At which strain along [0001] under uniaxial stress does the c-axis phonon-limited resistivity at 300 K of Lu (hcp) reach 28.9 μΩ cm, within 0.4 μΩ cm? Calculations with PBEsol in the unnamed code answer this. Values are available at -2, -1, 0, +1 and +2 %. Other settings have no entries.

At 0 %, the first run gives 24.7 μΩ cm. The result is below the target. A second run at -1 % shows the direction. It gives 23.0 μΩ cm. A straight line through the last two runs reaches the target at about +2.5 %. The nearest available setting is +2 %. It gives 28.9 μΩ cm. The target is met within the tolerance. The search ends after three runs.

Each run described above appears in the table below, in order.

```
strain (%)  c-axis phonon-limited resistivity at 300 K (μΩ cm)
0                                                         24.7
-1                                                        23.0
2                                                         28.9
```